**How the mean nearest-neighbour distance of Ge2Sn3Pb3C4 (P3m1) depends on pressure: status of the search**

The aim of this search is the pressure that brings the mean nearest-neighbour distance of Ge2Sn3Pb3C4 (P3m1) to 2.2755 Å within 0.0020 Å. All runs use rev-vdW-DF2 in VASP 6.6.1. Runs are possible only at 0, 1.5, 3 and 4.5 GPa, so the answer has to come from these settings.

My first calculation was at 1.5 GPa. The result is 2.2958 Å. The value so far was too high. Since pressure usually brings the atoms closer together, I moved to 3 GPa, on the side this points to, and obtained 2.2845 Å.

A straight line through the last two runs reaches the target at about 4.2 GPa. The nearest available setting is 4.5 GPa, which gives 2.2741 Å. With that, the target of 2.2755 Å is met within the tolerance, after three runs in total.